# Tuning the band gap of MoSeS (R3m) by adjusting the biaxial strain in the (0001) plane

Calculations with vdW-DF, run in SIESTA, are used to find the biaxial strain in the (0001) plane that brings the band gap of MoSeS (R3m) to 0.602 eV, allowing 0.020 eV either way. The crystal structures had already been relaxed with r2SCAN+D3(BJ) before these calculations were made. Only certain settings are open to the calculations here, namely -1.5, -0.75, 0, +0.75 and +1.5 %.

We begin at 0 %, which yields 0.879 eV.

So far the value is too high, and with a single run there is no telling which direction helps. At −1.5 %, the second run gives 0.947 eV.

The last step went the wrong way, so the next run is at +0.75 %, on the other side. It gives 0.735 eV.

A linear estimate from the last two runs points to roughly +2.16 %, so the next run is at +1.5 %, the nearest available, giving 0.595 eV.

Close enough to the target of 0.602 eV, that result ends the search.

For reference, all the runs are gathered in the table that follows, in the order they were made.

| strain (%) | band gap (eV) |
|---|---|
| 0 | 0.879 |
| −1.5 | 0.947 |
| 0.75 | 0.735 |
| 1.5 | 0.595 |